Using VASP with PBE+D3(BJ), 13 crystals that contain fluorine are screened one at a time for a Fermi velocity of 2.5 ×10⁵ m/s, within 0.2 ×10⁵ m/s.

Known values of mean atomic mass for all candidates are given in the following table.

| candidate | structure | mean atomic mass (u) |
|---|---|---|
| TaSbF | P3m1 | 107.24 |
| YAgNF | P3m1 | 57.45 |
| ZrF | R-3m | 55.11 |
| TaAsF | P3m1 | 91.62 |
| AuAsPF | P3m1 | 80.47 |
| CuAgF2 | P4/mmm | 52.35 |
| CdHgSbF | P-6m2 | 113.44 |
| TaNF | P3m1 | 71.32 |
| CdHgAsF | P-6m2 | 101.73 |
| CuBiNF | P3m1 | 76.38 |
| InBiNF | P3m1 | 89.20 |
| AuBiNF | P3m1 | 109.74 |
| KCuF2 | P4/mmm | 35.16 |

Guided by earlier results for crystals that contain fluorine, where a higher mean atomic mass mostly came with a higher Fermi velocity, the search picks candidates accordingly.

The first candidate is CuBiNF, and its Fermi velocity comes out as 4.1 ×10⁵ m/s.

Too high. Moving to a lower mean atomic mass, the next candidate is ZrF (55.11 u), which gives 2.4 ×10⁵ m/s.

Target of 2.5 ×10⁵ m/s met. This crystal is the one the search was after.